## Finding the strain along [001] under uniaxial stress that sets the uniaxial stress of CoNiCuSn (P2_1/m)

Target: a uniaxial stress of −2.3 GPa for CoNiCuSn (P2_1/m), within 0.2 GPa. Setting: strain along [001] under uniaxial stress. Method: PBE in VASP. Calculations are available only at -1.5, -0.75, +0.75 and +1.5 %.

Run one uses +1.5 % and gives 1.9 GPa. So far the value is too high. The next setting is −0.75 %, chosen because more stretching needs more tensile stress. It gives −1.1 GPa. A straight line through the last two points meets the target near −1.65 %. We take −1.5 %, the nearest setting, which gives −2.3 GPa. The tolerance is met, and the search ends here.